Using RPBE+D3(BJ) in VASP 6.6.1, the lattice parameter a is calculated for candidates from a set of 12 crystals with the rock-salt structure, one after another, until one reaches 4.14 Å within 0.02 Å.

For all candidates, the mean atomic mass is available in advance, as shown below.

```
candidate  mean atomic mass (u)
WC                        97.93
AlN                       20.49
GaN                       41.87
TaN                       97.48
CaO                       28.04
MgO                       20.15
MnO                       35.47
WGe                      128.24
TiC                       29.94
CdO                       64.20
HfC                       95.25
FeO                       35.92
```

For crystals with the rock-salt structure, earlier results show a general trend: where the mean atomic mass is higher, the lattice parameter a is mostly larger. This trend guides the choice.

The calculation for WC, the first candidate, gives 4.24 Å. Because the last result is too high, the search moves to a crystal with a lower mean atomic mass, namely HfC (95.25 u). The result is 4.48 Å. The calculation for HfC does not follow the expected trend and takes the result further from the target. This indicates that more than the mean atomic mass is involved, and the search carries on. Because the last result is too high, the search moves to a crystal with a lower mean atomic mass, namely GaN (41.87 u). The result is 4.14 Å. This is close enough to the target of 4.14 Å, and the search among the crystals ends here.